Search over pressure for a given lattice parameter a in MoTeO6 (P4/mbm)

For MoTeO6 (P4/mbm), the pressure that gives a lattice parameter a of 5.00 Å, within 0.01 Å, is sought here with r2SCAN in VASP. Calculations can be carried out only at the following settings: 0, 5, 10, 15 and 20 GPa.

A first run at 0 GPa yields 5.21 Å. So far the result is too high, and pressure usually shortens the lattice parameters. This points to 10 GPa as the next setting, which yields 5.09 Å. Since the last step was too small, the next run goes further, to 15 GPa, and gives 5.04 Å. A straight line through the last two runs reaches the target at about 19.0 GPa. The nearest available setting is 20 GPa, which gives 5.00 Å. This meets the target of 5.00 Å within the tolerance, and no further runs are needed after four runs.